# Finding the share of Sb replaced by P that gives GaAlSb2 (Cm) a chosen mean nearest-neighbour distance

The question is at which share of Sb replaced by P the mean nearest-neighbour distance of GaAlSb2 (Cm) reaches 2.384 Å, within 0.010 Å. Calculations with PBEsol in VASP answer it. Runs are available only at 0, 25, 50, 75 and 100 %.

A first run is made at 0 %. The result is 2.654 Å.

Too high a result at the end of the range leaves only one direction open. The first run gave such a result. The next run therefore uses 25 %. It yields 2.511 Å.

A straight line through the last two points crosses the target at about 47 %. The run at 50 %, the nearest setting, gives 2.462 Å.

By a linear estimate from the last two runs, the target lies at about 90 %. The next run is at 100 %, the closest setting. It gives 2.359 Å.

Between 50 % and 100 %, the value passes the target. So 75 % is tried next. It gives 2.389 Å.

This meets the target of 2.384 Å within the tolerance. The search is complete.